We sought the biaxial strain in the (110) plane at which the mean nearest-neighbour distance of BN (zinc blende) reached 1.526 Å to within 0.003 Å, using WC calculations in GPAW 26.7.0. The available runs covered -3, -2, -1 and 0 % and no other settings.

The search began at 0 %, with a result of 1.561 Å. -2 % came next and gave 1.532 Å. It was chosen because the value had been too high and stretching a crystal usually moves its atoms apart. The direction was right but the step too small, so we tried -3 %. This gave 1.519 Å. No setting met the tolerance. The target of 1.526 Å lay between the results for -3 % and -2 %, which are neighbouring settings, but neither was close enough. The closest was -2 %, at 1.532 Å, and a straight line between the two results reached the target at about -2.5 %.